### Finding the right biaxial strain in the (0001) plane for a chosen minimum direct gap in HgGeS (P3m1)

At which biaxial strain in the (0001) plane does the minimum direct gap of HgGeS (P3m1) reach 1.411 eV, within 0.020 eV? Calculations with rVV10 in the unnamed plane-wave code can answer this. Runs were possible at a fixed set of settings only. These were -1.2, 0, +1.2 and +2.4 %.

The search begins at 0 %, with a result of 1.246 eV. The result is below the target. We need a second point to learn the direction. At -1.2 %, we get 1.423 eV. That meets the target of 1.411 eV, so the search is over.